# Determination of the strain along [010] under uniaxial stress that gives BiBr3 (P2_1/c) a specified volume per atom

The search concerns BiBr3 (P2_1/c) and asks which strain along [010] under uniaxial stress brings its volume per atom to 35.506 Å³, within 0.020 Å³. The answer is obtained from PET-OMat-S+D3(BJ) calculations in UPET. Calculations are available only at -1, -0.5, 0, +0.5 and +1 %.

Initially, a run is made at 0 %. It returns 35.406 Å³. Stretching a crystal usually gives it more volume, as is known. As the value so far is too low, the search continues with +0.5 %, which produces 35.504 Å³. This satisfies the tolerance. The search therefore ends, having required two runs in total.